## Searching crystals that contain gallium for a wanted formation energy

Which of 9 crystals that contain gallium has a formation energy of −0.92 eV/atom, within 0.03 eV/atom? The formation energy was calculated with PBEsol in VASP, one candidate at a time.

The table below gives the mean atomic mass of each candidate, which is known beforehand.

| candidate | structure | mean atomic mass (u) |
|---|---|---|
| GdGa | CsCl type | 113.5 |
| YGa3N4 | Amm2 | 44.3 |
| Ga3InAs3P | Pm | 72.5 |
| GaInSe3 | C2/m | 84.3 |
| YGaO3 | cubic perovskite | 41.3 |
| AlGa3Sb4 | Cc | 90.4 |
| Ga3Au | Amm2 | 101.5 |
| AlGa2Au3Te6 | Cm | 126.9 |
| Li2TaVGa2S8 | C2/m | 45.8 |

Earlier data on crystals that contain gallium point the way here. Those with a higher mean atomic mass mostly show a higher formation energy.

1. The search begins with GaInSe3, which gives −0.41 eV/atom.
2. Since the value is too high, the next candidate should have a lower mean atomic mass. That is Ga3InAs3P, at 72.5 u, and it yields −0.28 eV/atom.
3. Here Ga3InAs3P moved the result away from the target, against expectation from the rule of thumb. The mean atomic mass alone does not settle it, and we go on. Since the value is too high, the next candidate should have a lower mean atomic mass. That is Li2TaVGa2S8, at 45.8 u, and it yields −0.90 eV/atom.

The calculation for Li2TaVGa2S8 gives −0.90 eV/atom, which meets the target of −0.92 eV/atom. In total the search used three runs.